For WS2 (single layer), a mean nearest-neighbour distance of 2.417 Å is targeted, with a tolerance of 0.001 Å. The biaxial strain in its plane is varied, and each setting is calculated with r2SCAN in VASP. The search is restricted to -1, -0.5, 0, +0.5 and +1 %, since runs are possible at these settings alone.

Starting at 0 %, the calculation returns 2.410 Å. The last result was too low. The correction follows from the fact that stretching a crystal usually moves its atoms apart. The next run was made at +0.5 %. This gave 2.414 Å. A straight line through the last two runs reaches the target at about +0.87 %. The nearest available setting is +1 %, which gives 2.417 Å. With 2.417 Å at +1 %, the target is reached. This took three runs.